For NbWS4 (single layer), the question was at which biaxial strain in its plane its mean nearest-neighbour distance would equal 2.438 Å, within 0.001 Å. It was answered with MACE-MPA-0 calculations run in MACE. The settings open to the runs were limited to 0, +0.8, +1.6 and +2.4 %.

The starting point was 0 %, where the value came out as 2.435 Å.
At this point the result was too low. It is known that stretching a crystal usually moves its atoms apart, so the search moved to +0.8 %. This gave 2.438 Å.
The result matched the target of 2.438 Å within the tolerance, and no further runs were made.